## Crystals of space group Cmmm that contain germanium and the search for a wanted maximum zone-centre phonon frequency without LO shift

Among 12 crystals of space group Cmmm that contain germanium, we seek a maximum zone-centre phonon frequency without LO shift of 326 cm⁻¹, allowing a deviation of 20 cm⁻¹. Calculations with PET-OMat-S in UPET 0.3.1 proceed one candidate at a time.

For every candidate the mean atomic mass is already known. The table gives it.

```
candidate	mean atomic mass (u)
Mn3Co2NiGe6	64.76
Mn3Co2PtGe6	76.13
FeSiGe	52.19
TiGeO4	30.75
HfGeO4	52.52
Fe9Pt2Ge	80.45
ZrGeO4	37.98
Si3GeO8	23.74
Co3Si2Ge	50.93
SiGeO4	27.45
VGeO4	31.26
HfGe3Sn2S9	61.49
```

The choice of the next candidate follows a trend seen in earlier results for crystals of space group Cmmm that contain germanium: a higher mean atomic mass mostly comes with a lower maximum zone-centre phonon frequency without LO shift. We begin with FeSiGe, which gives 400 cm⁻¹. This result is too high, so we turn to a crystal with a higher mean atomic mass: HfGe3Sn2S9, whose mean atomic mass is 61.49 u. It gives 392 cm⁻¹. We are above the target and move to Mn3Co2NiGe6, whose mean atomic mass of 64.76 u is higher. This gives 358 cm⁻¹. The value lies above the target. We therefore choose Mn3Co2PtGe6, with a higher mean atomic mass of 76.13 u, and obtain 338 cm⁻¹. With this crystal the search reaches its goal. It takes four runs in all.